# Screening of crystals that contain gallium by mean nearest-neighbour distance

To find a mean nearest-neighbour distance of 2.09 Å within 0.03 Å among 12 crystals that contain gallium, the candidates are calculated one by one with SevenNet-l3i5 in SevenNet 0.13.0.

Each candidate's mean atomic mass is known in advance and appears in the following table.

\begin{tabular}{lr}
\hline
candidate & mean atomic mass (u) \\
\hline
Ga4SbP3 (Amm2) & 61.70 \\
Ga5AsP4 (R3m) & 54.74 \\
AlGa2SbN4 (P-42m) & 43.03 \\
Ga3P2N (Cc) & 47.52 \\
LuGaO3 (P6\_3/mmc) & 58.54 \\
LiGaAg2 (Heusler) & 73.10 \\
ZrAlGa2 (Heusler) & 64.41 \\
GaIn4As4P (R3m) & 85.97 \\
GaIn2SbAs2 (P3m1) & 95.16 \\
AlGaSbP (R3m) & 62.36 \\
Sc3GaN4 (Pmm2) & 32.58 \\
YAlGa4N6 (Cm) & 39.90 \\
\hline
\end{tabular}

For crystals that contain gallium, earlier results indicate that the mean atomic mass and the mean nearest-neighbour distance mostly rise together: a higher mean atomic mass tends to accompany a larger mean nearest-neighbour distance. The choice of candidates follows this.

The search starts with Ga4SbP3, whose mean nearest-neighbour distance comes out as 2.42 Å. Too high a value calls for a lower mean atomic mass, so AlGa2SbN4 (43.03 u) follows. It gives 1.99 Å. The last two results, joined by a straight line, point to a mean atomic mass of about 47.37 u. Ga3P2N, with 47.52 u, is the closest remaining candidate and gives 2.11 Å. This is the crystal that was looked for, and the search ends.